Our aim is to find the pressure at which Rb2AgPO4 (P2_1/m) has a lattice parameter a of 5.553 Å, within 0.010 Å. To this end we carry out a series of PBEsol calculations in VASP 6.6.1. We should keep in mind that runs are possible only at 0, 3, 6 and 9 GPa.

At 0 GPa, the first calculation gives a value of 5.753 Å. To correct a value that is too high, we use the fact that pressure usually shortens the lattice parameters. It points to 3 GPa as the next setting, for which we find 5.641 Å. Fitting a straight line to the last two points, we expect the target at about 5.4 GPa, so the next run is at 6 GPa, the nearest available setting. It yields 5.555 Å. The result therefore lies close enough to the target of 5.553 Å, and we stop after three runs.